### Lattice parameter b of Al4CO4 (Cmc2_1) as a function of share of Al replaced by Ga

Question: at which share of Al replaced by Ga does the lattice parameter b of Al4CO4 (Cmc2_1) reach 8.7183 Å, within 0.0060 Å? The answer is obtained from MACE-MPA-0 calculations in MACE 0.3.16. Calculations are available only at 0, 37.5, 50, 87.5 and 100 %.

Run 1: 0 %, result 8.5554 Å. The value from the first run, taken at the outermost setting, was too low. This left one side of the range open, and 37.5 % was tried next, with the result 8.7063 Å. The last step went in the right direction but not far enough. The next run, at 50 %, gives 8.7217 Å. This satisfies the tolerance for the target value 8.7183 Å, and the search ends after three runs.